The goal is a maximum zone-centre vibration frequency of 642 cm⁻¹ for Si3Ge2Sn (Cm), give or take 30 cm⁻¹. The question is what share of Ge replaced by C gets there. We use PET-OMat-S calculations in UPET to find out. Runs were possible at a fixed set of settings only. These were 0, 25, 50, 75 and 100 %.

The first run is at 0 %. It gives 444 cm⁻¹. The search began at an extreme setting. The result came out too low. Only settings on one side can raise it, so 25 % is next. The new value is 629 cm⁻¹. The value is within the tolerance. No further runs are needed.